Searching crystals of three elements for a wanted maximum zone-centre phonon frequency without LO shift

We look among 16 crystals of three elements for one with a maximum zone-centre phonon frequency without LO shift of 583.13 cm⁻¹, within 20.00 cm⁻¹. Each candidate is calculated separately with TPSS in VASP. The table below lists the volume per atom for each candidate, taken from earlier calculations.

```
candidate,structure,volume per atom (Å³)
KPbF3,cubic perovskite,22.471
In3SbP2,I-4m2,29.335
Ge3SeS2,I4/mmm,20.875
ZrGeO4,P-4m2,10.760
Al2SbAs,P-4m2,26.448
Al4SbAs3,P-43m,24.821
YGaN2,R-3m,12.098
Al2SbAs,R3m,26.491
TaFeSb,half-Heusler,17.232
YAlN2,R-3m,11.516
MgAgSn,half-Heusler,22.890
SnSiO4,Pc,16.206
Mg4HfN4,P-43m,13.173
HfSnO3,cubic perovskite,13.964
Ga2SbAs,P-4m2,26.312
Ca3TeC,Pm-3m,25.463
```

In earlier work on crystals of three elements, crystals with a larger volume per atom mostly had a lower maximum zone-centre phonon frequency without LO shift. We rely on this trend, within crystals of three elements, to pick the next candidate. The first calculation, for Ca3TeC, gives 347.30 cm⁻¹. The result is below target, so Ge3SeS2, with a smaller volume per atom of 20.875 Å³, is next. It gives 187.46 cm⁻¹. For Ge3SeS2 the rule of thumb fails, since its result lies further from the target. Other factors besides the volume per atom matter, and the search continues. As the value falls short of the target, the next candidate is chosen with a smaller volume per atom. This is ZrGeO4 (10.760 Å³), which yields 698.56 cm⁻¹. Drawing a straight line through the last two results, we expect the target at a volume per atom of roughly 13.044 Å³. We take Mg4HfN4 (13.173 Å³) and obtain 665.06 cm⁻¹. From the last two results, a linear estimate gives a volume per atom of about 19.074 Å³. Among the crystals not yet calculated, TaFeSb is closest with 17.232 Å³. Its result is 278.58 cm⁻¹. A linear estimate from the last two points suggests a volume per atom near 14.033 Å³. The closest remaining candidate is HfSnO3, at 13.964 Å³, which gives 594.79 cm⁻¹. This is the crystal that meets the target of 583.13 cm⁻¹, so the search is complete.